## Finding the pressure that gives Sr2TiSnO6 (P4/mmm) a prescribed density

Calculations with LDA in VASP 6.6.1 are used to determine the pressure at which the density of Sr2TiSnO6 (P4/mmm) equals 6.4 g/cm³, within 0.1 g/cm³. Calculations can be carried out at the following settings only: 0, 4, 8 and 16 GPa.

At 8 GPa, the calculation yields 6.2 g/cm³. It is known that pressure raises the density. With the current value too low, the setting is therefore moved to 16 GPa, and 6.4 g/cm³ is obtained. This is within the tolerance, and the search is ended.